For Au5Sn (R32), we look for the biaxial strain in the (0001) plane at which the density comes to 16.835 g/cm³, allowing 0.030 g/cm³ either way. We use r2SCAN in the unnamed plane-wave code for each calculation. We can only run the calculations at the following settings: -3, -1.5, 0, +1.5 and +3 %. Values in between are not available.

Our first run is at 0 %. It gives 16.610 g/cm³. The current result is too low. We can use what we know, namely that stretching a crystal usually lowers its density, to pick -1.5 % as the next setting. It gives 16.820 g/cm³. That is close enough to the target of 16.835 g/cm³, so the search stops here after two runs.